We ask at which biaxial strain in the (001) plane the volume per atom of Zn3HgS4 (P-4m2) reaches 21.962 Å³, within 0.030 Å³. We answer this with CHGNet 0.3.0 calculations in the chgnet package. Calculations are available only at -2.4, -1.2, 0, +1.2 and +2.4 %.

Our first run uses 0 % and returns 21.811 Å³. The current result is too low. It is known that stretching a crystal usually gives it more volume. This points to +1.2 %, which yields 21.956 Å³. This is within the tolerance, so no further run is needed.